Question: at which pressure does the density of states near the Fermi level of TiReSeS3 (P3m1) reach 0.699 states/eV per atom, within 0.005 states/eV per atom? Calculations with PBE+D3(BJ) in VASP 6.6.1 are used to find out. Runs can be done only at 0, 1.5, 3 and 6 GPa.

At 0 GPa the result is 0.641 states/eV per atom. First run used the outermost setting, and the value was too low. That leaves settings on one side only. Next: 1.5 GPa, which gives 0.671 states/eV per atom.

A straight line through the last two runs reaches the target at about 2.9 GPa. The nearest available setting is 3 GPa, which gives 0.699 states/eV per atom. That is within the tolerance of the target, so the search stops here.